The search seeks, among 11 crystals of space group R3m that contain selenium, one with a minimum direct gap of 1.060 eV to within 0.070 eV, calculating each candidate in turn with GLLB-SC in GPAW 26.7.0. Structural relaxation preceded the calculations and was done with PBEsol. The candidates, with their known mean atomic mass:

```
candidate  mean atomic mass (u)
MgHgTeSe                  107.9
CdSnSe2                    97.3
ZnHgSeS                    94.3
MgCdSe2                    73.7
MgZnTeSe                   74.1
BaZnTeSe                  102.3
ZnCdTeSe                   96.1
CdPbSeS                   107.7
ZnPbSeS                    95.9
Mg3CdSe3S                  56.8
ZnCdSe2                    83.9
```

Earlier results for crystals of space group R3m that contain selenium show that those with a higher mean atomic mass mostly have a smaller minimum direct gap, which guides the choice of candidates. The first calculation, of MgCdSe2, yields 2.658 eV. The value is too high. BaZnTeSe is calculated next, because its mean atomic mass of 102.3 u is higher. The result is 2.053 eV. To lower the result, MgHgTeSe, with a higher mean atomic mass of 107.9 u, is calculated next: 1.021 eV. It is thus the crystal sought, found after three runs.